One candidate at a time, rev-vdW-DF2 runs in VASP 6.6.1 look for a crystal among 11 crystals of space group Cm with a volume per atom of 26.6 Å³, within 0.7 Å³. Each candidate's mean atomic mass is known beforehand and listed below.

```
candidate     mean atomic mass (u)
IClF6                         34.5
Mg2CuGeO4                     31.1
MgZn3O4                       35.6
As4Te3S3                      77.9
PbTe3S                       124.4
GeTe3O                        94.3
Cu2GeSnO4                     47.8
Sn8Se5S3                      90.0
ZrHf2Te4SeS                  118.8
W2TeSe2S                     114.2
Ga3In3Te2Se4                  93.7
```

For crystals of space group Cm, earlier results suggest that the volume per atom is mostly larger where the mean atomic mass is higher, so the choice follows the mean atomic mass. The search starts with IClF6, which gives 16.0 Å³. The result is too low. Next comes As4Te3S3, whose mean atomic mass is higher (77.9 u). It gives 24.6 Å³. Linear estimate: a mean atomic mass of about 88.0 u. Nearest remaining candidate Sn8Se5S3 (90.0 u), result 26.4 Å³. With this result the search has found its crystal, after three runs.